At which biaxial strain in the (110) plane does the in-plane stress of AlNi (CsCl type) reach 4.60 GPa, within 0.50 GPa? This section answers the question with PET-MAD-S 1.6 calculations in UPET. Calculations are available only at -1.6, -0.8, +0.8 and +1.6 %.

The initial run is made at −1.6 % and gives −5.69 GPa.

So far the value is too low. It is known that more stretching needs more tensile stress. The next run accordingly used −0.8 % and obtained −2.72 GPa.

From a linear estimate through the last two points, the target lies at about +1.17 %. The next run therefore uses +0.8 % and gives 2.41 GPa.

A straight line through the previous two results crosses the target at about +1.48 %. Taking the nearest available setting, +1.6 %, yields 4.63 GPa.

This satisfies the tolerance around the target 4.60 GPa, and the search concludes after four runs.